At which pressure does the minimum direct gap of RbLiMgF4 (P4/mmm) reach 7.8 eV, within 0.1 eV? Calculations with HSE06@PBE in GPAW answer this. Prior to the calculations, PBEsol was used to relax the crystal structures. Runs could be performed at 0, 2, 4 and 8 GPa and at no other settings.

A first calculation at 8 GPa gives 8.2 eV. With the first run placed at the extreme end of the range and its result too high, the search could only move in one direction. 2 GPa was therefore tried next, giving 8.0 eV. Although the last step moved in the right direction, it fell short, and a run further on at 0 GPa gives 7.8 eV. The target is reached at 0 GPa, which gives 7.8 eV.